You wanted to know what biaxial strain in the (100) plane brings the volume per atom of TiSi (Cmmm) to 13.954 Å³, give or take 0.030 Å³. I ran PET-OMAD-S calculations in UPET 0.3.1 to find out. I should mention that I'm limited to -2.4, -1.2, 0, +1.2 and +2.4 %, and runs at any other setting aren't possible.

Starting at 0 %, I obtained 14.101 Å³. So far the value had come out too high. As stretching a crystal usually gives it more volume, the sensible next step was -2.4 %, and that run gave 13.831 Å³. Fitting a straight line to the last two runs points to about -1.3 %. The run at -1.2 %, as close to that as the settings allow, gave 13.959 Å³. That falls within the tolerance, so no further runs were needed.